Out of 10 crystals of two elements, we look for one with a mean nearest-neighbour distance of 2.0556 Å, within 0.0400 Å, and compute the mean nearest-neighbour distance one candidate at a time with optB88-vdW in SIESTA 5.4.2.

We already know the mean atomic mass of every candidate, so we list it here:

```
candidate   structure  mean atomic mass (u)
NiPt3      Cu3Au type                160.98
KBr         rock salt                 59.50
ZnS            P6_3mc                 48.72
CdCl2            R-3m                 61.10
Ga3Ge2           R-3m                 70.89
LuCd        CsCl type                143.69
MgO          wurtzite                 20.15
CoAg3      Cu3Au type                 95.64
IrPb           P6/mmm                199.71
MnGa           P4/mmm                 62.33
```

We lean on a trend from earlier results. In crystals of two elements, the ones with a higher mean atomic mass mostly show a larger mean nearest-neighbour distance, and that tells us where to look.

Our first calculation, for MnGa, gives a mean nearest-neighbour distance of 2.6500 Å. Since we're above the target, we try MgO, with its lower mean atomic mass of 20.15 u. It gives 1.9995 Å. Since we're below the target, we try ZnS, with its higher mean atomic mass of 48.72 u. It gives 2.3680 Å. So here is where the search ends. The results so far and the rule we follow put the mean atomic mass we want between 20.15 u and 48.72 u, but none of the untried candidates falls in that window. The closest we get is MgO's, at 1.9995 Å.